For Si (diamond), which strain along [111] under uniaxial stress gives a uniaxial stress of -2.467 GPa within 0.300 GPa? Calculations with MACE-MPA-0 in MACE 0.3.16 answer this. The calculations cover -1.6, -0.8, +0.8 and +1.6 %. No other settings are available.

First run, at -0.8 %: -1.293 GPa.

The last result was too high. The next step follows because more stretching needs more tensile stress. It is -1.6 %, which gives -2.605 GPa. This is within the tolerance. The search ends after two runs.